Here we search for the biaxial strain in the (0001) plane that gives Li6ZnCd (R-3m) a density of 2.686 g/cm³, to within 0.009 g/cm³. The calculations are done with MACE-MPA-0, using MACE 0.3.16. It helps to know from the start that runs are possible only at -3.6, -2.4, -1.2 and 0 % and at no setting in between.

As a starting point we choose 0 %, and the calculation gives 2.570 g/cm³. Let us use what we know from physics. The current value is too low, and stretching a crystal usually lowers its density. That points us toward -1.2 %, and the calculation gives 2.629 g/cm³. If we draw a straight line through the last two results, it meets the target at roughly -2.4 %. We take the closest available setting, -2.4 %, and get 2.687 g/cm³. That result lies within the tolerance, and we can stop here. The search took three runs.